The task is to pick from 11 crystals that contain indium the one whose effective hole mass comes within 0.060 mₑ of 1.750 mₑ. Calculations with PBE in VASP are run for one candidate at a time. Earlier calculations give the band gap of each candidate, as listed in the table below.

| candidate | structure | band gap (eV) |
|---|---|---|
| Al3InCd2O8 | R-3m | 1.79 |
| In4Te2SeS | Cm | 0.46 |
| Ga2InP3 | R3 | 0.80 |
| AlGa3In2P6 | Cm | 1.03 |
| AlInS3 | R3c | 1.38 |
| Sc5In2N7 | C2/m | 0.68 |
| Al2Ga5InN8 | Cm | 1.63 |
| AlGa3In2As3P3 | P1 | 0.71 |
| ScAl2In2N5 | R3m | 1.05 |
| Ga5In2P7 | R3m | 0.79 |
| InB3O6 | C2 | 3.23 |

To guide the choice, we use what earlier results for crystals that contain indium show, namely that a larger band gap usually comes with a larger effective hole mass.

First we calculate InB3O6 and obtain an effective hole mass of 2.721 mₑ.

Since the result is too high, we choose Al3InCd2O8, whose band gap of 1.79 eV is smaller. The calculation gives 1.775 mₑ.

We have therefore found the crystal we were looking for, after two runs in total.